Setting the net spin moment per atom of MnCdTe2 (P312) by varying the share of Cd replaced by Zn

Which share of Cd replaced by Zn gives MnCdTe2 (P312) a net spin moment per atom of 1.16 μB, within 0.01 μB? We address this with PBE calculations in GPAW with local orbitals. Calculations are available only at 0, 33.3, 66.7 and 100 %.

The first run, at 0 %, gives 1.22 μB. The first run used a setting at one end of the range and gave a value that is too high. Only settings on one side remain. The next run therefore uses 33.3 %, which gives 1.18 μB. The change moved toward the target but fell short. The next run goes further, to 66.7 %. This yields 1.16 μB. It matches 1.16 μB within the tolerance. The search ends after three runs.

A complete list of runs, in order of execution, follows.

```
share replaced (%)  net moment per atom (μB)
0                                       1.22
33.3                                    1.18
66.7                                    1.16
```